Identifying a candidate with the required band gap among crystals of space group C2/m

Using VASP 6.6.1 with mBJ, the band gap is calculated for candidates from 12 crystals of space group C2/m, one at a time, until one reaches 0.99 eV within 0.10 eV. Note on method: the structures were relaxed with PBEsol ahead of, and independently of, the calculations reported here. The table below lists the known mean atomic mass of each candidate.

```
candidate	mean atomic mass (u)
Ga2O3	37.49
K4AgAuSb2	88.09
MgGeO3	28.99
Ta2O5	63.13
Na2AlCoO4	24.49
HfGe3O8	43.70
Pb6SeS5	123.54
AlGaAg2O4	47.06
Mg2ZnO3	27.00
In2Si2O7	36.16
ScInO3	41.55
ZrO2	41.07
```

Among crystals of space group C2/m, a higher mean atomic mass has mostly gone with a smaller band gap in earlier results. This trend is used to choose which candidate to try.

1. The search starts with HfGe3O8, which gives 3.81 eV.
2. Since the result is above the target, K4AgAuSb2 is chosen next for its higher mean atomic mass of 88.09 u. Its result is 1.79 eV.
3. With the value above the target, a candidate with a higher mean atomic mass is needed, and Pb6SeS5 (123.54 u) gives 0.93 eV.

This is the crystal that was sought, and the search ends here.